Search over pressure for a target band gap of GaBP2 (P-4m2)

For GaBP2 (P-4m2), I searched for the pressure that brings the band gap to 0.212 eV ± 0.020 eV. All runs used SCAN in VASP 6.6.1. In this setup, runs are possible only at 0, 5, 10, 15 and 20 GPa.

I began with a run at 0 GPa, which gave 0.653 eV. Because the first result was too high at the extreme setting, only one side of the range is left to search. I took 10 GPa next and obtained 0.431 eV.

From a straight line through the last two runs I expected the target near 19.9 GPa. The run at 20 GPa, the nearest setting, gave 0.202 eV. The result lies within the tolerance of the target, so no further runs are needed.